Adjusting biaxial strain in the (0001) plane to reach a target density in NbSe2 (CdI2 type)

The aim is to find the biaxial strain in the (0001) plane at which the density of NbSe2 (CdI2 type) reaches 6.934 g/cm³, within 0.020 g/cm³, using PBE+D3(BJ) calculations in VASP. For now, the runs are limited to the settings -3, -2, -1 and 0 %.

The first run, at 0 %, gives 6.722 g/cm³.
Our value at this stage is too low, and stretching a crystal usually lowers its density. The next setting is therefore -1 %, with a result of 6.822 g/cm³.
Following a linear estimate from the last two results, the target lies near -2.1 %, so the next run is at -2 %. It gives 6.924 g/cm³.
This lies within the tolerance, so the search ends here.